For RuO2 (rutile), we look for the strain along [001] under uniaxial stress that gives a uniaxial stress of -2.24 GPa within 0.40 GPa, using PBEsol calculations in Quantum ESPRESSO. We restrict the calculations to the settings -1, -0.5, +0.5 and +1 %, since the setup admits no others.

The first run, at +0.5 %, gives 2.09 GPa.

So far the value is too high. We know that more stretching needs more tensile stress. The next run therefore uses -0.5 % and returns -2.03 GPa.

With this result inside the tolerance around the target of -2.24 GPa, the search concludes after two runs.